At which share of Zn replaced by Mg does the effective hole mass of Zn4Cd4Te5Se3 (Pm) reach 0.174 mₑ, within 0.005 mₑ? We answer this with PBEsol calculations in VASP. The workflow accepts only 0, 25, 50, 75 and 100 % as settings, so the answer has to come from this list.

At 0 %, the first calculation yields 0.164 mₑ. Our first run sits at an extreme setting, and its value comes out too low. Only settings on one side remain, so we try 50 % next, which gives 0.225 mₑ. The target lies between the results at 0 % and 50 %, so we try 25 %, which lies between them. It gives 0.189 mₑ. Our runs at 0 % and 25 % enclose 0.174 mₑ, but both miss it by more than the tolerance, and no setting lies between them. We therefore report 0 % as the closest, with 0.164 mₑ. A linear estimate places 0.174 mₑ at about 10 %.